# Worked exercise: setting the lattice parameter a of In4Sb3N (P-43m) through the share of In replaced by Al

The exercise asked at which share of In replaced by Al the lattice parameter a of In4Sb3N (P-43m) reached 6.1004 Å, within 0.0200 Å. Calculations with PBE in Quantum ESPRESSO 7.5 were used to answer it. Runs could be carried out only at 0, 25, 75 and 100 %, so the search was restricted to these settings.

Starting at 75 %, we found 5.8552 Å. Too low, but one run alone did not reveal which way to move. A run at 0 % followed and gave 6.2242 Å. Treating the last two results as lying on a straight line gave an estimate of about 25 %, so the next run was made at 25 %, yielding 6.0929 Å. With the result inside the tolerance around the target of 6.1004 Å, the search finished after three runs.